# Which of the crystals of three elements has the required elastic constant C44?

Worked exercise: from a list of 12 crystals of three elements, identify one with an elastic constant C44 of 61 GPa, give or take 2 GPa. The calculations use PET-OMat-S in UPET and are done one by one. We begin with the mean nearest-neighbour distance of each candidate, known from previous calculations and set out below.

| candidate | structure | mean nearest-neighbour distance (Å) |
|---|---|---|
| K5Sr2Bi3 | I4/mmm | 3.64 |
| Al5NiPt | R3m | 2.62 |
| Li2CuSb | F-43m | 2.74 |
| InCuTe2 | R-3m | 2.87 |
| TiAlCo | P3m1 | 2.51 |
| Li2AuP | P6_3/mmc | 2.52 |
| In5As2P3 | R3m | 2.60 |
| HgCdSe2 | R3m | 2.70 |
| Ta2InMo | Heusler | 2.87 |
| RbHgBr3 | cubic perovskite | 3.06 |
| TiNiSi | half-Heusler | 2.41 |
| MgTiO3 | R3c | 1.90 |

In earlier results for crystals of three elements, those with a larger mean nearest-neighbour distance have mostly had a lower elastic constant C44, so we choose candidates with this in mind.

The first candidate is Al5NiPt, whose elastic constant C44 comes out at 34 GPa.

Too low, so a smaller mean nearest-neighbour distance is wanted. We take MgTiO3 (1.90 Å), which yields 61 GPa.

This is the crystal that meets the target of 61 GPa, and we stop after two runs.